Search over the biaxial strain in its plane for ZrSnSe4 (single layer), target work function 6.043 eV, tolerance 0.020 eV. Method PBE+rVV10L, program VASP. The crystal structures were relaxed beforehand with PBE. Runs can be set up at 0, +1.5, +3 and +6 %. Intermediate settings are not possible.

At 0 % the first run gives 5.888 eV.

The starting setting was the end of the available range, and its value was too low. The search can move in one direction only. Next: +3 %, giving 6.108 eV.

From a linear estimate through the last two points, the target lies at about +2.1 %. The nearest setting available is +1.5 %, which gives 6.005 eV.

Search ended without a match. The results for +1.5 % and +3 %, which are neighbouring settings, lie on either side of 6.043 eV, both outside tolerance. +1.5 % is closest at 6.005 eV. Interpolated setting for the target: about +2.1 %.